Calculations with PBEsol in GPAW are used to determine the pressure at which Cd3Ni4Ge3 (P2/m) attains a volume per atom of 14.3 Å³, to within 0.1 Å³. It should be kept in mind that the available settings are restricted to 0, 5, 10, 15 and 20 GPa, and no calculation can be performed between or beyond them.

At 0 GPa, the starting point, the result is 15.2 Å³. It is known that pressure lowers the volume per atom. With the current value too high, this fixes the side on which the search must continue, and the run with 5 GPa returned 14.7 Å³.

On a linear estimate based on the last two runs the target lies at roughly 9.0 GPa. Of the settings available, 10 GPa comes closest, and there the result is 14.2 Å³. This lies within the tolerance, and the search ends here.